Sought: the biaxial strain in the (10-10) plane at which the minimum direct gap of Al2GaN3 (P-3m1) reaches 3.726 eV, within 0.030 eV. This is answered by calculations with PBEsol in VASP 6.6.1. Only the settings 0, +1.2, +2.4 and +3.6 % can be used for runs.

The first run is made at 0 %. Result: 3.958 eV. The result from the first run, made at one end of the settings, is too high. The search is thus confined to one side, and +2.4 % follows. The value obtained is 3.516 eV. The last two runs, joined by a straight line, point to about +1.3 %. At +1.2 %, the nearest available, 3.733 eV is obtained. This is within the tolerance of the target, and the search ends.